**Which pressure gives Co3O4 (Fd-3m) the wanted volume per atom**

This entry records a search over pressure for Co3O4 (Fd-3m). The target is a volume per atom of 9.41 Å³, within 0.01 Å³, and each run is a PBE calculation in VASP. The available runs cover 0, 1.5, 3 and 4.5 GPa and nothing in between.

My first calculation is at 4.5 GPa. It gives 9.28 Å³. At this point the value was too low, and it is known that pressure lowers the volume per atom. Following that, I tried 1.5 GPa, which gave 9.40 Å³. This result meets the target within the tolerance, and two runs were enough.